Screening crystals that contain antimony for a chosen value of Young's modulus

Which of the 11 crystals that contain antimony has a Young's modulus of 101 GPa, within 4 GPa? We calculate the Young's modulus of one candidate after another with LDA in VASP.

Each candidate has already had its volume per atom calculated, and these earlier results are summarised below.

| candidate | structure | volume per atom (Å³) |
|---|---|---|
| Al4Sb2AsP | I-4 | 24.727 |
| AlGa3SbP3 | Pmm2 | 21.658 |
| Ba6Na2BiSbO12 | R-3 | 16.372 |
| Ga2In2SbAs3 | Amm2 | 26.172 |
| In2SbP | P-4m2 | 29.031 |
| GaBSbP | P3m1 | 18.616 |
| Ga4Sb3As | P-43m | 26.334 |
| GaB2SbAs2 | P3m1 | 17.649 |
| Ga3InSbP3 | R3m | 22.785 |
| Al2InSb3 | P3m1 | 30.360 |
| IrSbS | Pmn2_1 | 18.789 |

Among crystals that contain antimony, a larger volume per atom has mostly gone together with a lower Young's modulus in earlier results. This trend, which we apply only within crystals that contain antimony, guides our choice. The search starts with Al2InSb3, for which the result is 69 GPa. As this falls short, the next choice is Ga4Sb3As, whose volume per atom of 26.334 Å³ is smaller, and its result is 87 GPa. On a straight line through the last two points, the target corresponds to a volume per atom of about 23.203 Å³. We therefore take Ga3InSbP3, whose volume per atom of 22.785 Å³ is the closest left, and obtain 103 GPa. The search is thus finished after three runs, since this crystal is the one we set out to find.